Finding the pressure that gives ScBO3 (R-3c) a chosen band gap

For ScBO3 (R-3c), which pressure gives a band gap of 4.21 eV, within 0.01 eV? We answer this with calculations in VASP, using PBE. The choice of settings is limited to 0, 1.5, 3 and 6 GPa, and no further values can be calculated.

We begin at 0 GPa, which gives 4.13 eV. With the first run already at an end of the range and its value too low, there was just one direction left to go. Moving that way to 3 GPa gave 4.21 eV. Since this is close enough to 4.21 eV, the search ends at this point.